Goal: an ionisation energy of 4.9 eV, to within 0.2 eV. The candidates are 12 films that contain oxygen. r2SCAN+D3(BJ) calculations in VASP are run for one at a time. All structures come from an earlier relaxation with PBEsol. We start from earlier calculations. They give the following band gap for the candidates.

```
candidate          crystal structure                     film  band gap (eV)
SnSiO4(010)                     Cmmm                   12.9 Å           2.03
Al2O3(0001)                        –   9 Å, Al at the surface           5.69
La2Zn2BiSbO2(100)                  –   8 Å, Bi at the surface           0.46
CdO(11-20)                  wurtzite                    7.3 Å           1.01
Ba2SnO4(001)                  I4/mmm                   19.9 Å           3.08
AlGa2InO6(100)                     –  12 Å, In at the surface           2.97
Bi2SO2(101)                   I4/mmm                    3.6 Å           2.15
Mg2ZnCdO4(001)                     –  12 Å, Cd at the surface           0.76
LaZnSbO(100)                       –   8 Å, Sb at the surface           0.77
MgO(10-10)                  wurtzite                   14.3 Å           3.51
SiO2(100)                   P4_32_12                   10.1 Å           2.91
BiSbTeO2(101)                      –   8 Å, Sb at the surface           1.24
```

For films that contain oxygen, earlier results help. When the band gap is larger, the ionisation energy is mostly higher as well. The choice follows this trend.

Candidate one is SiO2(100). Its calculated ionisation energy is 7.1 eV. Too high. We move to a smaller band gap and pick LaZnSbO(100) (0.77 eV). The result is 3.1 eV. A straight line through the last two results puts the target at a band gap of about 1.73 eV. Of those left, SnSiO4(010) comes nearest, at 2.03 eV. It gives 7.6 eV. By a straight line through the last two points, the target needs a band gap near 1.27 eV. BiSbTeO2(101) is closest, at 1.24 eV, and gives 5.0 eV. Close enough. This is the crystal with a result near 4.9 eV, and no more candidates are needed.